### Searching among crystals of space group P4mm for a target effective electron mass

Out of 12 crystals of space group P4mm, we wanted the one whose effective electron mass is 0.582 mₑ, give or take 0.020 mₑ. Each candidate was calculated in turn with PBE, using VASP.

Earlier calculations give the band gap for every candidate, listed here:

\begin{tabular}{lr}
\hline
candidate & band gap (eV) \\
\hline
TaNbP2O10 & 3.221 \\
KNaHI & 3.483 \\
Li2Be2GeS & 0.469 \\
BaMg2AsP & 1.124 \\
KLaTaBiO6 & 1.698 \\
BaCa2AsP & 1.652 \\
BaSr2AsP & 1.156 \\
BaCd2AsP & 0.345 \\
Ca2HfSnO6 & 3.098 \\
NaPb2BiO6 & 0.295 \\
Sr2H2BrCl & 4.070 \\
SrTi2SnO6 & 1.188 \\
\hline
\end{tabular}

Among crystals of space group P4mm, a larger band gap has mostly gone with a larger effective electron mass in earlier results. I used that to guide the choice. I started with BaSr2AsP, which gives 0.289 mₑ. Too low, so the next choice is a crystal whose band gap is larger. That is KLaTaBiO6, at 1.698 eV, and it comes out at 0.376 mₑ. A linear estimate from the last two runs gives a band gap of roughly 2.981 eV. The nearest crystal still available is Ca2HfSnO6 (3.098 eV), with a result of 0.431 mₑ. This is less than the target, which points toward a larger band gap. KNaHI, with 3.483 eV, gives 0.409 mₑ. The rule of thumb did not hold for KNaHI, whose value moved away from the target. The band gap is only part of the picture, and the search goes on. Since the value falls short, the next candidate is Sr2H2BrCl, whose band gap of 4.070 eV is larger. The result is 0.579 mₑ. This crystal is the answer, since its result is within the tolerance of the target.